**Finding the share of Nb replaced by V at which YNb6Sn6 (P6/mmm) reaches a given density**

The density of YNb6Sn6 (P6/mmm) depends on the share of Nb replaced by V. We seek the setting that gives 7.841 g/cm³, within 0.030 g/cm³, using calculations with PBEsol in SIESTA. Only the settings 0, 16.7, 66.7, 83.3 and 100 % may be used for runs. Intermediate values are not accessible.

We begin at 100 %, which yields 7.760 g/cm³. The first run was placed at one end of the range of settings, and its result came out too low. Only settings on one side are left to try, so the search moves to 83.3 %, which gives 7.839 g/cm³. This lies within the tolerance of the target, and the search ends here after two runs.